Target: a minimum direct gap of 5.589 eV within 0.200 eV, among 11 films with (101) faces. Each candidate is calculated in turn with r2SCAN in the unnamed plane-wave code. The mean nearest-neighbour distance of each candidate is known from earlier calculations:

```
candidate      crystal structure    film  mean nearest-neighbour distance (Å)
LiCuS(101)              P4_2/mmc   6.4 Å                               2.3243
LaZnPO(101)               P4/nmm  10.9 Å                               2.3496
Mg4SiGe(101)              P4/mmm  10.9 Å                               2.7132
MgTaNbO6(101)            P-42_1m   8.4 Å                               1.8958
LaNbO4(101)               I4_1/a   9.7 Å                               1.9471
HfO2(101)               P4_2/nmc   8.8 Å                               2.0592
CO2(101)                P4_12_12   9.9 Å                               1.2992
ZrO2(101)               P4_2/nmc  14.7 Å                               2.0672
BeO(101)                P4_2/mnm   4.6 Å                               1.5181
CaWO4(101)                I4_1/a   9.5 Å                               1.8748
CaMoO4(101)               I4_1/a   4.7 Å                               1.8452
```

In earlier results for films with (101) faces, the minimum direct gap is mostly smaller where the mean nearest-neighbour distance is larger. Candidates are chosen accordingly.

1. The search starts with HfO2(101), whose minimum direct gap comes out as 4.966 eV.
2. Since the value is too low, the search moves to a smaller mean nearest-neighbour distance: LaNbO4(101) (1.9471 Å), giving 4.671 eV.
3. With LaNbO4(101), the result moves away from the target despite its mean nearest-neighbour distance. The search proceeds. To bring the value up, CaMoO4(101) with a smaller mean nearest-neighbour distance (1.8452 Å) is calculated next: 4.828 eV.
4. A straight line through the last two points calls for a mean nearest-neighbour distance of about 1.3513 Å. CO2(101), whose mean nearest-neighbour distance is 1.2992 Å, comes nearest and gives 5.518 eV.

The result is within the tolerance, and this crystal is the one sought.